# Choosing the share of Hf replaced by Zr that gives HfWN2 (P-6) a wanted density

The task is to find the share of Hf replaced by Zr that gives HfWN2 (P-6) a density of 14.024 g/cm³. The result may differ from the target by 0.200 g/cm³. Each run uses r2SCAN in VASP 6.6.1. Runs can be carried out at 0, 33.3, 66.7 and 100 % and at no other settings.

The search starts at 100 %. The result is 10.694 g/cm³. The first run was made at a setting at one end of the range, and its value was too low, so only settings on one side remain. The next run therefore uses 66.7 %, which gives 11.821 g/cm³. A straight line through the last two runs reaches the target at about 2 %. The nearest available setting is 0 %. It gives 14.083 g/cm³. This is within the tolerance of the target. The search stops here.

Here is the complete list of runs described above. They appear in the order in which they were carried out.

```
share replaced (%)  density (g/cm³)
100                          10.694
66.7                         11.821
0                            14.083
```